We searched among 15 crystals that contain indium for one with a mean nearest-neighbour distance of 2.3719 Å, within 0.0300 Å, calculating the mean nearest-neighbour distance of one candidate at a time with r2SCAN in VASP. The table below listed the candidates with their mean atomic mass, which was known before the search began.

```
candidate	structure	mean atomic mass (u)
Li3InMo2As2O14	P-1	31.88
In5Sb2AsP2	Cm	95.45
YSc2AlInN5	C2/m	39.07
Sr4AlIn3Sn4	P3m1	99.73
ScInO3	Pna2_1	41.55
InP	zinc blende	72.90
GaInBi2	P-4m2	150.63
GaIn3As2P2	Pmm2	78.25
Al3In3Sb4As2	P3m1	88.52
Al2GaInP4	Amm2	45.30
Sc4GaIn2N7	I4mm	41.23
AlGaInBP4	Pm	43.28
Al2InP3	P3m1	43.62
GaIn3Sb3P	Pmm2	101.30
Sc2GaInN4	P4mm	41.31
```

Among crystals that contain indium, earlier results showed that the mean nearest-neighbour distance was mostly larger where the mean atomic mass was higher. The search followed this trend.

The search started with Sr4AlIn3Sn4. Its mean nearest-neighbour distance was 3.0433 Å. Since the last result was too high, a candidate with a lower mean atomic mass was taken. For Li3InMo2As2O14 (31.88 u), 1.7857 Å was obtained. A straight line through the last two results put the target at a mean atomic mass of about 63.51 u. Of the remaining candidates, InP came nearest, at 72.90 u, and gave 2.5569 Å. The last value exceeded the target, so Al2GaInP4, with its lower mean atomic mass of 45.30 u, was calculated next, giving 2.3844 Å. This crystal fell within the tolerance, so the search was complete after four runs.